Screening crystals of space group R3m for a crystal with a given mean nearest-neighbour distance

Which of 11 crystals of space group R3m has a mean nearest-neighbour distance of 2.4459 Å, within 0.0200 Å? We calculate the mean nearest-neighbour distance one candidate at a time with PBE in CP2K. Here are the candidates with their known mean atomic masses:

```
candidate  mean atomic mass (u)
CsRbICl                      95
In2SbP                       96
GaBP2                        36
Ga4As3P                      67
Nb4C3                        58
LiCuIBr                      69
GaBSb2                       81
GeSiC2                       31
Al2TeC                       48
GaInAsP                      73
Si3Ge3Sn4                    78
```

For crystals of space group R3m, earlier results show that the mean nearest-neighbour distance is mostly larger where the mean atomic mass is higher. We let this guide the search. First up is Al2TeC, which gives 2.1546 Å. Because the result is too low, Ga4As3P is calculated next. Its mean atomic mass of 67 u is higher, and it yields 2.4530 Å. This crystal meets the target, and the search ends after two runs.